### Searching among crystals that contain arsenic for a target density

Calculations with PET-MAD-S 1.6 in UPET are used to identify which of 14 crystals that contain arsenic has a density of 6.970 g/cm³, to within 0.100 g/cm³. They are done one candidate at a time.

For all candidates, the mean atomic mass is known in advance:

```
candidate	mean atomic mass (u)
GaInBAs3 (P3m1)	70.0
Na3Sc3Ag6AsP5 (P3)	60.0
GaInBiAs (P-4m2)	117.1
Cu3AsP (Cmme)	59.3
Al5As3P2 (Cm)	42.2
AlGa4InAs6 (C222)	72.5
B2SbAs (P3m1)	54.6
Be2Pb2As3P (R3m)	86.0
ScIrAs (P-62m)	104.0
Zr2SiAs (Pmn2_1)	71.4
AlGa3Sb2As2 (P3m1)	78.7
AgSn2As2 (R-3m)	99.0
Al3AsP2 (C222_1)	36.3
InB3As4 (P-43m)	55.9
```

Since earlier results for crystals that contain arsenic show that a higher mean atomic mass mostly comes with a higher density, the candidates are chosen with this in mind.

We begin with Zr2SiAs, which gives 6.400 g/cm³. Since the value lies below the target, AlGa3Sb2As2 follows, with its higher mean atomic mass of 78.7 u. It yields 5.054 g/cm³. Against expectation, the result for AlGa3Sb2As2 is further from the target than before. Other factors besides the mean atomic mass must play a role. We continue. Since the value lies below the target, ScIrAs follows, with its higher mean atomic mass of 104.0 u. It yields 10.538 g/cm³. A linear estimate from the last two results suggests a mean atomic mass of about 87.5 u. The closest remaining candidate is Be2Pb2As3P, at 86.0 u, which yields 6.165 g/cm³. The value is below the target, which points to a higher mean atomic mass. Accordingly, AgSn2As2 (mean atomic mass 99.0 u) is calculated and gives 6.904 g/cm³. This crystal is therefore the one that was sought, and the search ends here.